For Al2PN (P-6m2), the volume per atom depends on the pressure. The search seeks a volume per atom of 15.4 Å³, within 0.1 Å³. The calculations use VASP with LDA. Calculations are available only at 0, 2, 4 and 6 GPa.

At 0 GPa, the first result is 15.8 Å³.

The result so far was too high. Since pressure lowers the volume per atom, the next run used 2 GPa. It gave 15.4 Å³.

This is close enough to the target. The search took two runs in all.